Data for CsClO4 (F-43m): volume per atom against biaxial strain in the (001) plane

Calculations with PBE in VASP were used to determine the biaxial strain in the (001) plane at which the volume per atom of CsClO4 (F-43m) reaches 22.80 Å³, within 0.04 Å³. No settings other than 0, +0.8, +1.6 and +2.4 % were considered in the calculations.

The search is started at 0 %, where 22.01 Å³ is obtained. The next run used +1.6 %, which gave 22.54 Å³. This setting was chosen on the side indicated by physics, since stretching a crystal usually gives it more volume and the preceding value was too low.

The target is estimated at about +2.38 % by a straight line through the two latest runs. The nearest setting that can be used is +2.4 %, and it gives 22.81 Å³. The target 22.80 Å³ is thereby reached within the tolerance, and no further runs were made.